At which biaxial strain in the (100) plane does the mean nearest-neighbour distance of PtSnS4 (C2/m) reach 2.441 Å, within 0.001 Å? This section answers the question with MACE-MPA-0+D3(BJ) calculations in MACE. Calculations are available only at -2, -1, 0, +1 and +2 %.

At 0 %, the starting point, the value is 2.435 Å.

It is known that stretching a crystal usually moves its atoms apart. Given a result that is too low, the search continued with +2 %, which gave 2.446 Å.

A linear estimate from the last two runs places the target near +1.1 %. The closest setting that can be used is +1 %, and it yields 2.441 Å.

The result is close enough to 2.441 Å to lie within the tolerance, so the search stops here.